Question: which of 8 crystals with the Heusler structure that contain palladium has a minimum optical phonon frequency of 152 cm⁻¹, within 1 cm⁻¹? The minimum optical phonon frequency is calculated for one candidate at a time, with PET-OMAD-S in UPET 0.3.1.

From previous calculations, the mean nearest-neighbour distance of each candidate is listed below.

```
candidate	mean nearest-neighbour distance (Å)
HfInPd2	2.8169
LiZnPd2	2.5759
TiZnPd2	2.6573
HfAlPd2	2.7508
HfGaPd2	2.7453
ScInPd2	2.8070
TiAlPd2	2.6752
LuPd2Sn	2.8671
```

Guide for the choice: in earlier results for crystals with the Heusler structure that contain palladium, a larger mean nearest-neighbour distance mostly comes with a lower minimum optical phonon frequency.

The first calculation, for HfAlPd2, gives 84 cm⁻¹. The result is below target. Next comes LiZnPd2, whose mean nearest-neighbour distance is smaller at 2.5759 Å, and it gives 151 cm⁻¹. This crystal fits the target, and the search ends after two runs.